# Crystals that contain indium: selection of a candidate by entropy at 298 K

The question addressed is which of 12 crystals that contain indium reaches an entropy at 298 K of 18.70 J/(K·mol of atoms), within 0.90 J/(K·mol of atoms). The entropy at 298 K is obtained candidate by candidate from PBEsol calculations in VASP 6.6.1. The table below lists the mean nearest-neighbour distance of the candidates, taken from earlier calculations.

```
candidate	mean nearest-neighbour distance (Å)
In4P3N (P-43m)	2.346
InAsO4 (I4_1/a)	1.807
Li3In2 (R-3m)	2.817
Al2InAs2P (I-4m2)	2.457
In2SbAs (P3m1)	2.688
GaIn2N3 (P-3m1)	2.234
Sc6InSnC2 (Fm-3m)	2.433
Sc2InN3 (I4/mmm)	2.217
AlGaInSb3 (Imm2)	2.692
AlIn2Cu3O6 (C2/m)	1.896
LiInO2 (I4_1/amd)	2.174
InSb (wurtzite)	2.821
```

The choice of candidates is guided by earlier results for crystals that contain indium, in which a larger mean nearest-neighbour distance mostly accompanies a higher entropy at 298 K.

The first calculation, for InSb, gives 44.73 J/(K·mol of atoms). This is too high, so a crystal with a smaller mean nearest-neighbour distance is taken next. The choice is AlIn2Cu3O6, with a mean nearest-neighbour distance of 1.896 Å, and it gives 21.85 J/(K·mol of atoms). As the result exceeds the target, the next candidate should have a smaller mean nearest-neighbour distance. InAsO4, at 1.807 Å, is chosen and yields 18.50 J/(K·mol of atoms). It is thus the crystal that was sought, and the search ends here.